Finding the share of La replaced by Pb that gives a target Grüneisen parameter for LaTe (rock salt)

Calculations with PBEsol in VASP were used to find the share of La replaced by Pb at which the Grüneisen parameter of LaTe (rock salt) is 2.08, within 0.02. Only 0, 25, 75 and 100 % can be run, and nothing in between.

Starting at 25 % gives 1.74. That is too low, and one run does not show which direction helps, so I ran 0 % as well: 1.71. Wrong direction. Going to the other side, at 100 %, gives 2.07. The target was 2.08, and this result is within the tolerance, which ends the search.